# CsF (rock salt): solving for the pressure at a given effective hole mass

We want the pressure at which CsF (rock salt) has an effective hole mass of 1.839 mₑ, to within 0.020 mₑ. The runs use r2SCAN in VASP 6.6.1. The available settings are 0, 1, 2, 3 and 4 GPa. There are no runs at any other setting.

We start at 0 GPa. That gives 1.966 mₑ. Too high at an extreme setting means the search can only move one way. The next run uses 2 GPa and returns 1.731 mₑ. Draw a straight line through the last two points: it hits the target near 1.1 GPa. We take 1 GPa, the closest setting, and get 1.832 mₑ. This lies within the tolerance of the target, and the search is done.